### Finding a crystal with a chosen substitution energy among selenium-doped crystals that contain nitrogen

Target: a substitution energy of 3.822 eV, within 0.200 eV. Candidates: 9 selenium-doped crystals that contain nitrogen. I calculate them one by one with PBEsol, in the unnamed code. From previous calculations, the candidates have the following distances to the site's neighbours:

| candidate | crystal structure | defect | mean distance to neighbours (Å) |
|---|---|---|---|
| Ga6PN5 | Cm | Se-doped, cell of 24 atoms | 2.4000 |
| AlIn5N6 | P3m1 | Se-doped, cell of 36 atoms | 2.5802 |
| Si3Ge3N8 | Cc | Se-doped, cell of 28 atoms | 2.2634 |
| Ga2PN | P3m1 | Se-doped, cell of 36 atoms | 2.4227 |
| Zr3HfN4 | C2/m | Se-doped, cell of 32 atoms | 2.5180 |
| Ge3N4 | P6_3/m | Se-doped, cell of 42 atoms | 1.9878 |
| Ti2N | I4_1/amd | Se-doped, cell of 30 atoms | 2.3163 |
| ZnCN2 | I-42d | Se-doped, cell of 32 atoms | 1.9098 |
| MgCN2 | R-3m | Se-doped, cell of 64 atoms | 1.7245 |

Earlier results for selenium-doped crystals that contain nitrogen show that those with a larger distance to the site's neighbours mostly have a lower substitution energy. I use this to choose candidates. I start with Se-doped Ga6PN5. Its substitution energy comes out at 2.087 eV. Too low a result was obtained, and the next candidate, Se-doped Si3Ge3N8, was picked for its smaller distance to the site's neighbours of 2.2634 Å. Its result is 5.727 eV. Linear estimate: the target lies near a distance to the site's neighbours of 2.3349 Å. The closest remaining candidate is Se-doped Ti2N (2.3163 Å), which gives 4.897 eV. I made three runs in total and found nothing. Judging by those results and the search rule, the wanted distance to the site's neighbours lies between 2.3163 Å and 2.4000 Å. I have no untried candidate there. The closest I got was 4.897 eV, for Se-doped Ti2N.